The task is to pick, from 10 crystals of space group R3m, the one whose Young's modulus is 76.33 GPa within 2.00 GPa. We work through the candidates one by one, using PET-OMAD-S in UPET 0.3.1. Earlier calculations give the volume per atom for every candidate, as shown in the following table.

```
candidate    volume per atom (Å³)
Al2B2Sb3As                  21.91
Hg4Te2SeS                   30.75
Ga3In2Sb5                   30.93
Cs4SnTe3S                   45.54
NbAg3Te3S                   29.85
Al2In2Sb3P                  29.26
Si9Ge                       20.27
Pb4TeSeS2                   28.20
Al2Ga3Sb3P2                 24.99
Mg2ZnCd4Se7                 26.73
```

Among crystals of space group R3m, earlier results show that the Young's modulus is mostly lower when the volume per atom is larger. This guides our choice of candidate.

To begin, we take Si9Ge, which gives 124.39 GPa. To bring the value down toward the target, we try Ga3In2Sb5, with a larger volume per atom of 30.93 Å³. The result is 57.86 GPa. If the volume per atom and the result were linked by a straight line, the target would sit at about 27.97 Å³. We choose Pb4TeSeS2, whose volume per atom of 28.20 Å³ is closest, and get 62.03 GPa. We are below the target, so we go to Al2Ga3Sb3P2, whose volume per atom of 24.99 Å³ is smaller. This gives 77.17 GPa. This crystal matches the target closely enough, and the search is complete.